The aim was to identify the pressure at which CuWO4 (P-1) has a density of states near the Fermi level of 0.458 states/eV per atom, within 0.006 states/eV per atom. To this end, PBEsol calculations were carried out with SIESTA 5.4.2. Prior to these calculations, all structures were relaxed at the r2SCAN level. The available settings are restricted to 0, 1.5, 3 and 6 GPa.

A first run at 0 GPa gave 0.433 states/eV per atom.

The first run was performed at an end of the range of settings and fell short of the target. The remaining candidates therefore lay on one side only, and the calculation was repeated with 3 GPa, giving 0.482 states/eV per atom.

A straight line through the last two runs reaches the target at about 1.5 GPa. The nearest available setting, 1.5 GPa, gave 0.461 states/eV per atom.

Agreement within the tolerance was thereby reached after three runs, and the search was ended.